**Biaxial strain in the (11-20) plane needed for a chosen Debye temperature in BN (wurtzite)**

The question is which biaxial strain in the (11-20) plane gives BN (wurtzite) a Debye temperature of 1862.87 K, within 4.00 K. It was answered by calculations with PBEsol in Quantum ESPRESSO 7.5. Bear in mind that we can only look at -1.6, -0.8, 0, +0.8 and +1.6 %, since those are the settings for which runs can be done here.

Starting from 0 %, the first result is 1903.84 K. Too high so far, and one point is not enough to choose a direction. The second run, at +1.6 %, gives 1861.09 K. That is close enough to the target of 1862.87 K, and the search ends.